In this exercise we ask at which pressure the effective hole mass of VGaO4 (Cmmm) reaches 1.73 mₑ, within 0.01 mₑ. We answer it with PBE calculations in CP2K. All crystal structures were first relaxed with PBEsol, and the calculations were then done on those structures. Keep in mind that results can be obtained for 0, 5, 10 and 15 GPa only, so those are the settings we can check.

The first run, at 0 GPa, gives 1.80 mₑ.

We began at one end of the range and got a value above the target. The search can only continue in one direction now. Trying 5 GPa gives 1.73 mₑ.

This meets the target of 1.73 mₑ within the tolerance, which took two runs in all.